Among 8 crystals that contain boron, one with an effective hole mass of 0.807 mₑ is sought. The tolerance is 0.030 mₑ. Candidates are calculated one after the other with rMS-RPBEl in VASP. Earlier calculations supply the band gap. The table gives it for every candidate.

<table>
<tr><th>candidate</th><th>structure</th><th>band gap (eV)</th></tr>
<tr><td>LiAgB2S4</td><td>I-4</td><td>2.35</td></tr>
<tr><td>Ga2BP3</td><td>Imm2</td><td>1.09</td></tr>
<tr><td>ScBN2</td><td>P3m1</td><td>2.36</td></tr>
<tr><td>In2BP3</td><td>Imm2</td><td>0.58</td></tr>
<tr><td>GaBN2</td><td>P3m1</td><td>3.39</td></tr>
<tr><td>InBN2</td><td>P3m1</td><td>0.80</td></tr>
<tr><td>AlBN2</td><td>P3m1</td><td>4.57</td></tr>
<tr><td>AgBS2</td><td>I-42d</td><td>2.25</td></tr>
</table>

Earlier results cover crystals that contain boron. In them, a larger effective hole mass usually accompanies a larger band gap. That trend guides which candidate comes next.

The search starts with LiAgB2S4. The result is 1.104 mₑ. This lies above the target. The search moves to a smaller band gap. The candidate is InBN2 (0.80 eV), and it gives 0.343 mₑ. The result is too low. Next comes AgBS2, with a larger band gap of 2.25 eV. Its value is 0.820 mₑ. With 0.820 mₑ, AgBS2 is close enough to 0.807 mₑ. The search ends here.